The aim is to find, among 15 crystals of space group C2/m, one with a Debye temperature of 168 K, within 20 K. Candidates are calculated one by one with PET-MAD-S 1.6 in UPET.

Each candidate's mean atomic mass is known in advance and listed below.

| candidate | mean atomic mass (u) |
|---|---|
| Y6ScInN8 | 50.33 |
| ZrIn2F6 | 48.32 |
| GeSnBi2Sb2Te8 | 133.83 |
| Sc4GaN5 | 31.96 |
| ZrHf5C2N4 | 88.64 |
| Cs2BiSbTe4 | 138.37 |
| Ti2SiGe | 49.11 |
| Zr5SiN6 | 47.35 |
| Hf5CN4 | 96.05 |
| Cd6Te2Se3S | 99.89 |
| Hf2SiGeO8 | 48.81 |
| YScN2 | 40.47 |
| SrTaNO2 | 62.91 |
| Zr3HfN4 | 63.52 |
| Sn8Se5S3 | 90.04 |

Earlier results for crystals of space group C2/m show that a higher mean atomic mass mostly goes with a lower Debye temperature. This guides the choice.

1. First calculated is Cd6Te2Se3S: 225 K.
2. Too high, so the search moves to a higher mean atomic mass and takes GeSnBi2Sb2Te8 (133.83 u), which yields 150 K.

With this result, the crystal sought is found after two runs.